### Searching over the biaxial strain in the (0001) plane for a wanted density of NbReSe2S2 (P-6m2)

For NbReSe2S2 (P-6m2), we want to find the biaxial strain in the (0001) plane at which the density comes to 7.15 g/cm³, within 0.04 g/cm³. We answer this with calculations using r2SCAN+D3(BJ) in VASP. To answer this, we work with a short list of settings: -3, -1.5, 0, +1.5 and +3 %. No other settings can be used for the runs.

As a starting point we choose 0 %, and the calculation gives 6.97 g/cm³. The value so far is too low. We know that stretching a crystal usually lowers its density, so the next setting should lie on the side this points to. We try -3 %, which gives 7.38 g/cm³. If we draw a straight line through the last two results, it meets the target at roughly -1.3 %. We take the closest available setting, -1.5 %, and get 7.17 g/cm³. We have reached 7.15 g/cm³ within the tolerance, and the search ends here.